The work function across films with (010) faces and the choice of a candidate

The task is to identify, among 11 films with (010) faces, a crystal whose work function equals 4.925 eV within 0.030 eV. Calculations are performed with r2SCAN+rVV10 in the unnamed plane-wave code for one candidate at a time.

Values of the mean nearest-neighbour distance from earlier calculations are available for all candidates and are listed below.

| candidate | crystal structure | film | mean nearest-neighbour distance (Å) |
|---|---|---|---|
| LiGaCo2O4(010) | C2/m | 5.7 Å | 1.88 |
| TiSi(010) | Cmmm | 16.8 Å | 2.63 |
| GaNiPdAs(010) | Pmn2_1 | 16.9 Å | 2.39 |
| InMoO4(010) | Cmmm | 13.6 Å | 1.98 |
| Al3Ag(010) | – | 12 Å, Ag at the surface | 2.73 |
| NiPtSiGe(010) | P2_1/m | 5.3 Å | 2.30 |
| Pt2SiGe(010) | P2_1/m | 7.3 Å | 2.39 |
| VCoCu(010) | Imm2 | 10.5 Å | 2.44 |
| NiPdSiGe(010) | P2_1/m | 6.9 Å | 2.29 |
| Ni2PdIrSi4(010) | – | 12 Å, Pd at the surface | 2.32 |
| Al6NiAg(010) | – | 12 Å, Ni at the surface | 2.58 |

Earlier results for films with (010) faces show that those with a larger mean nearest-neighbour distance mostly have a smaller work function, and this guides the choice of the next candidate.

The first candidate is NiPtSiGe(010), for which the work function comes out as 4.854 eV. Because the last result is too low, we move to NiPdSiGe(010), whose mean nearest-neighbour distance of 2.29 Å is smaller. The calculation yields 4.725 eV. For NiPdSiGe(010) the result departs from the target instead of approaching it, so the mean nearest-neighbour distance cannot be all that matters. The search goes on from here. Because the last result is too low, we move to InMoO4(010), whose mean nearest-neighbour distance of 1.98 Å is smaller. The calculation yields 4.941 eV. The crystal therefore matches the target within the tolerance and is the one the search was looking for.